Goal: find, among 11 crystals that contain selenium, one with a band gap of 0.491 eV (±0.100 eV). Each candidate is calculated in turn with PBEsol in ABINIT. Relaxation was done separately, with PBE. For all candidates the mean atomic mass is known already:

| candidate | structure | mean atomic mass (u) |
|---|---|---|
| MgSe | wurtzite | 51.64 |
| GaInSe2 | I222 | 85.62 |
| AlMo4Se8 | F-43m | 80.20 |
| Zn4TeSeS2 | P1 | 66.53 |
| Rb3NbSe4 | I-42m | 83.15 |
| Zn2SeS | P-4m2 | 60.45 |
| Zn2SeS | F-43m | 60.45 |
| Pb2SeS | R-3m | 131.36 |
| IrSe2 | rutile | 116.72 |
| Cd2HgSeS2 | P3m1 | 94.75 |
| Mg2SeS | P3m1 | 39.91 |

Among crystals that contain selenium, those with a higher mean atomic mass have mostly had a smaller band gap in earlier results. That guides which candidate to try.

1. I started with Cd2HgSeS2. Its band gap comes out as 0.000 eV.
2. As the value fell short of the target, AlMo4Se8, whose mean atomic mass is lower at 80.20 u, was calculated next and gave 0.000 eV.
3. Too low. A lower mean atomic mass should help, so the next candidate is Zn4TeSeS2, with a mean atomic mass of 66.53 u. It gives 0.685 eV.

Short answer: no hit. If the results so far and the search rule hold, the wanted crystal should have its mean atomic mass between 66.53 u and 80.20 u, and the untried candidates all lie outside that range. Closest result: Zn4TeSeS2 with 0.685 eV.